## Searching among crystals of four elements for a chosen effective hole mass

Which of 16 crystals of four elements has an effective hole mass of 1.599 mₑ, within 0.060 mₑ? Calculations with PBE in CP2K are run for one candidate at a time. Before these calculations, all structures had been relaxed with LDA.

For each candidate, earlier calculations provide the minimum direct gap. They are summarised below.

| candidate | structure | minimum direct gap (eV) |
|---|---|---|
| Hf2AgIrSn2 | R3m | 1.3 |
| Sr2NbAlO6 | P4/mmm | 1.2 |
| Mg2CdHg2Te5 | I-4m2 | 0.7 |
| LaLuAl2O6 | I-42m | 3.8 |
| YAlGaN3 | P3m1 | 1.5 |
| SrCaHf2O6 | Amm2 | 4.4 |
| Al5SbAs3P | R3m | 0.8 |
| SiGeN2O | Cm | 3.8 |
| Al2Ga3As2P3 | R3m | 1.3 |
| Cs4WTeO6 | P3 | 2.3 |
| TaSn2BiO6 | I4/m | 1.7 |
| La2ScNbO7 | Ama2 | 3.5 |
| YScAlN3 | Imm2 | 1.0 |
| Zn3Cd2Se2S3 | R3m | 1.2 |
| Li2TaNbO6 | P4/mmm | 2.1 |
| Hf2NbIrO8 | Cmm2 | 0.6 |

For crystals of four elements, those with a larger minimum direct gap have mostly shown a larger effective hole mass in earlier results. The choice of the next candidate follows this pattern.

First, Al2Ga3As2P3 is examined. Its effective hole mass is 0.228 mₑ. Too low a value calls for a larger minimum direct gap. The candidate LaLuAl2O6, with 3.8 eV, is calculated next and gives 1.039 mₑ. Since the result is too low, a candidate with a larger minimum direct gap is chosen. SrCaHf2O6 has a minimum direct gap of 4.4 eV and gives 1.567 mₑ. This crystal meets the target of 1.599 mₑ within the tolerance. Three runs were needed in total.